Search for a target effective hole mass among crystals of space group P-1

Among 11 crystals of space group P-1, one with an effective hole mass of 0.628 mₑ within 0.090 mₑ is sought. Each candidate is calculated separately using HSE06+D3 in VASP.

Earlier calculations provide the minimum direct gap for all candidates, as listed below.

```
candidate    minimum direct gap (eV)
H27SeC17                         3.5
TeH5C5N3                         2.1
PH2C8SF3                         2.5
Bi6Te3Se4S2                      1.6
TeH27C17                         3.0
H3C4S2NO                         2.0
PH2SeC8F3                        2.3
PTeH2C8F3                        1.8
H15C14SO                         1.7
H4C8N                            2.3
HC4IN                            2.2
```

Among crystals of space group P-1, a larger minimum direct gap has mostly gone together with a larger effective hole mass in earlier results, and the choice was made accordingly.

The first candidate is H27SeC17, with an effective hole mass of 3.137 mₑ. Too high a value calls for a smaller minimum direct gap. The next candidate, H3C4S2NO with 2.0 eV, gives 0.887 mₑ. From the last two results, a linear estimate gives roughly 1.8 eV for the minimum direct gap. The candidate left that comes nearest is PTeH2C8F3 (1.8 eV). It gives 1.448 mₑ. The value for PTeH2C8F3 is further from the target than expected from its minimum direct gap, which shows that minimum direct gap is not all that counts. Because the result is too high, Bi6Te3Se4S2 is calculated next, as its minimum direct gap of 1.6 eV is smaller. It gives 0.659 mₑ. With this result the search is complete: this crystal is the one required.